The question is at which share of O replaced by S the lattice parameter b of SrSnO3 (Imma) reaches 8.157 Å, within 0.040 Å. We answer it with PET-OMat-S calculations in UPET. The set of possible runs is limited to 0, 2.78, 4.17 and 16.67 %.

Our first setting is 2.78 %, and it gives 8.309 Å. The result is too high. To find out which direction helps, we make a second run at 16.67 %, which comes out at 9.002 Å. That step went the wrong way, so we go to the other side, to 0 %. It gives 8.159 Å. So the result falls within the tolerance, and the search is finished after three runs.